The aim here is to find the strain along [100] under uniaxial stress that gives GaAlSb2 (Cm) a minimum direct gap of 0.41 eV, within 0.01 eV. I ran the calculations with PBEsol in GPAW. Runs can be done at 0, +1.2, +2.4 and +3.6 % and at no other setting.

The first run, at 0 %, gave 0.69 eV. My first run used a setting at one end of the available range, and its value was already too high. That left only the settings on one side, so I ran +1.2 % next, which gave 0.60 eV.

The last two runs put the target at about +3.7 % on a straight line. At +3.6 %, the nearest available setting, I got 0.41 eV. Since this lies within the tolerance, no further runs were needed. The search took three runs in total.

The runs described above appear in the table below, earliest first.

\begin{tabular}{lr}
\hline
strain (\%) & minimum direct gap (eV) \\
\hline
0 & 0.69 \\
1.2 & 0.60 \\
3.6 & 0.41 \\
\hline
\end{tabular}